For AlIr (CsCl type), the pressure giving a lattice parameter a of 2.962 Å (within 0.003 Å) is determined by revTPSS calculations in VASP. Runs can be made at 0, 4, 8, 12 and 16 GPa and at no other settings.

At 0 GPa, the first run yields 2.990 Å. Because pressure usually shortens the lattice parameters, a value that is too high points to the next setting, 8 GPa. It gives 2.960 Å.

The result is within tolerance, which ends the search after two runs. Between the runs, the interpolated setting for exactly 2.962 Å is about 7.47 GPa.